Selection of crystals of three elements by mean nearest-neighbour distance

The objective is to find, among 10 crystals of three elements, a crystal whose mean nearest-neighbour distance is 2.176 Å within 0.030 Å. Each candidate is calculated separately with PBE in VASP. The mean atomic masses of the candidates are known beforehand and are tabulated below.

```
candidate	structure	mean atomic mass (u)
KNbH3	cubic perovskite	27
ZrVN2	Pmm2	43
CsNaCl2	Cmcm	57
LiCd2Ru	Heusler	83
Fe2NiIr	P3m1	91
ZrNiGe2	Immm	74
Zn3Cd3P4	P-42m	66
La2TeO2	I4/mmm	87
TaNbAl10	P312	45
ZrSiO4	P321	31
```

Among crystals of three elements, a higher mean atomic mass has in earlier results mostly gone with a larger mean nearest-neighbour distance. The choice of candidates is guided accordingly.

The search begins with CsNaCl2. Its mean nearest-neighbour distance is calculated as 2.953 Å. Since the result exceeds the target, the next candidate should have a lower mean atomic mass. This is KNbH3 (27 u), which gives 2.157 Å. This crystal meets the target of 2.176 Å within the tolerance and is the one sought.